We want to find which of 10 crystals that contain calcium has an elastic constant C33 of 32.63 GPa, within 8.00 GPa. We calculate the elastic constant C33 for one candidate at a time with SevenNet-0 in SevenNet 0.13.0.

Each candidate's formation energy is known from earlier calculations. The values are as follows.

| candidate | structure | formation energy (eV/atom) |
|---|---|---|
| BaCaCd2O4 | P4/mmm | -1.7494 |
| BaCaHf2O6 | P4/mmm | -3.3553 |
| CaSn2PbO6 | P4/mmm | -1.7574 |
| SrCaNF | R3m | -1.9577 |
| CaGeS2 | R-3m | -1.0696 |
| Ca2TeO | R-3m | -2.0108 |
| CaMnIrP2 | I-4m2 | -0.8388 |
| CaZn6CdS8 | P-42m | -0.8894 |
| Ca3Ru2O7 | I4/mmm | -1.9286 |
| SrCaCr2Bi4 | P4mm | -0.2140 |

Earlier results for crystals that contain calcium show that those with a higher formation energy mostly have a lower elastic constant C33. I use this to guide the choice.

1. Our first calculation treats SrCaNF and gives an elastic constant C33 of 93.39 GPa.
2. With the result above the target, we turn to a higher formation energy. The candidate BaCaCd2O4 has a formation energy of -1.7494 eV/atom and gives 118.83 GPa.
3. With BaCaCd2O4, the result moves the wrong way, contrary to the rule of thumb. This shows that more than the formation energy matters, so we keep searching. Because the result is too high, we move to a higher formation energy and choose CaGeS2 (-1.0696 eV/atom). Its result is 83.30 GPa.
4. Since the last value is too high, the next candidate is CaMnIrP2, with a higher formation energy of -0.8388 eV/atom. We obtain 175.64 GPa.
5. The rule of thumb fails for CaMnIrP2, whose result lies further from the target. Clearly the formation energy does not tell the whole story, and the search goes on. Because the result is too high, we move to a higher formation energy and choose SrCaCr2Bi4 (-0.2140 eV/atom). Its result is 34.30 GPa.

The result falls within the tolerance, so this is the crystal the search is after.